# Matching a required minimum direct gap within a set of crystals that contain arsenic

The task is to pick out, from 11 crystals that contain arsenic, a crystal whose minimum direct gap is 0.95 eV within 0.06 eV. Candidates are run one after another with LDA in PySCF. All crystal structures had first been relaxed with PBEsol.

Each candidate's mean atomic mass, known beforehand, is listed below.

```
candidate      structure  mean atomic mass (u)
Al2InAs2P          I-4m2                    58
Al2AsP             P-4m2                    40
Al3GaAs2P2         P-4m2                    45
Al2InSb2As         I-4m2                    81
Ga2AsP             P-4m2                    61
AlIn4As3P2         I-4m2                    77
AlAs         zinc blende                    51
LiMgAs      half-Heusler                    35
Cs2AgAsCl6         Fm-3m                    66
Al4Sb3As           P-4m2                    69
BaLiAs          P6_3/mmc                    73
```

For crystals that contain arsenic, a higher mean atomic mass has mostly gone with a smaller minimum direct gap in earlier results. This guides the choice here.

For Al2InSb2As, taken first, the calculated minimum direct gap is 0.38 eV.

The value is too low, so the next pick has a lower mean atomic mass. Cs2AgAsCl6, with 66 u, gives 2.15 eV.

From a linear estimate the target should lie at a mean atomic mass of about 76 u. The nearest candidate still untried is AlIn4As3P2, at 77 u, which gives 0.24 eV.

The last two results, joined by a straight line, meet the target at a mean atomic mass of about 73 u. Of the remaining crystals, BaLiAs (73 u) is closest. It gives 0.87 eV.

Linear estimate from the last two results: target near a mean atomic mass of 72 u. Closest remaining candidate is Al4Sb3As (69 u). Result: 0.94 eV.

This is the crystal sought (target 0.95 eV). Search stopped after five runs.